**Selection of a crystal from crystals of three elements for a set transverse speed of sound**

Among 15 crystals of three elements, a crystal with a transverse speed of sound of 4.202 km/s, to within 0.100 km/s, was sought. Candidates were calculated one after another with PBE+D3(BJ), using VASP. Values of the mean atomic mass, already known for every candidate, are given in the table below.

```
candidate	mean atomic mass (u)
Al3GaSb4 (P-43m)	79.71
SrMg3O4 (Pm-3m)	28.07
KNbCl6 (F-43m)	43.09
Al2PN (R3m)	24.74
Au4BrCl3 (Imm2)	121.77
In2AsP (P-4m2)	83.88
PtTeSe (P3m1)	133.88
ZnSiN2 (P3m1)	30.37
Sr3MgO4 (Pm-3m)	43.90
Al2SbAs (P-4m2)	62.66
SrMgO2 (P4/mmm)	35.98
Mg2AsBr (R3m)	50.86
Al3As2P (I-4m2)	43.63
Mg2PBr (R3m)	39.87
Sb4Te5Se (C2/m)	120.40
```

In earlier results for crystals of three elements, crystals whose mean atomic mass was higher mostly had a lower transverse speed of sound. Candidates were chosen with this in mind.

Sb4Te5Se was calculated first, and its transverse speed of sound was found to be 1.962 km/s.

To raise the result, a candidate with a lower mean atomic mass was selected, namely Mg2AsBr (50.86 u). It gave 1.854 km/s.

Contrary to the rule of thumb, the calculation for Mg2AsBr led away from the target. The mean atomic mass was therefore not a complete guide. To raise the result, a candidate with a lower mean atomic mass was selected, namely Al2PN (24.74 u). It gave 4.553 km/s.

A straight line through the last two results put the target at a mean atomic mass of about 28.14 u. Of the candidates left, SrMg3O4 came nearest, at 28.07 u, and it gave 4.805 km/s.

For SrMg3O4, the result moved in the wrong direction, so the mean atomic mass alone did not determine the outcome. Being too high, the result led to the choice of Sr3MgO4, a crystal with a higher mean atomic mass of 43.90 u, which yielded 3.726 km/s.

A linear estimate based on the last two results gave a mean atomic mass of about 36.92 u. The candidate SrMgO2, with 35.98 u, was closest and resulted in 4.148 km/s.

This result identified the crystal that had been sought, after six runs.